At which pressure does the mean nearest-neighbour distance of Ti4Co7Ge6 (Im-3m) reach 2.448 Å, within 0.002 Å? Calculations with MACE-MPA-0 in MACE are used to find it. No settings other than 0, 2, 4, 6 and 8 GPa can be run.

A first calculation at 0 GPa yields 2.469 Å. The result so far is too high, and pressure usually brings the atoms closer together. This points to 2 GPa. Result: 2.459 Å.

A linear estimate from the last two runs puts the target near 4.2 GPa. The next run is at 4 GPa, the closest setting available, and gives 2.449 Å. This is within the tolerance, and the search ends after three runs.

All runs from the text above, in order of execution, are collected in the table below.

```
pressure (GPa)  mean nearest-neighbour distance (Å)
0                                             2.469
2                                             2.459
4                                             2.449
```